# Target volume per atom within crystals that contain iodine

This search goes through 10 crystals that contain iodine, one at a time, until one shows a volume per atom of 14.575 Å³ within 0.900 Å³. Method: PBEsol in VASP 6.6.1. Each candidate is listed with its mean atomic mass, which is already known.

```
candidate              mean atomic mass (u)
CsRbZrI3Br3 (C2)                        103
Na4IBr3O12 (R3)                          33
RbK3I4 (Pm-3m)                           89
SrHfI2 (P-3m1)                          130
Ca2IN (R-3m)                             55
CsGeI2Br (Cm)                           108
Rb2LuAgI6 (Fm-3m)                       122
Ca6As2I2Br3Cl (P-4m2)                    66
Cs2GeSnI6 (R3m)                         122
Ba2SbI (P3m1)                           131
```

For crystals that contain iodine, earlier calculations found a larger volume per atom mostly where the mean atomic mass is higher. The next candidate is picked on that basis.

Ca6As2I2Br3Cl is calculated first and gives 29.889 Å³. The value lies above the target. A lower mean atomic mass is called for, and Na4IBr3O12, at 33 u, gives 15.098 Å³. Found after two runs: this crystal is within the tolerance of the target value.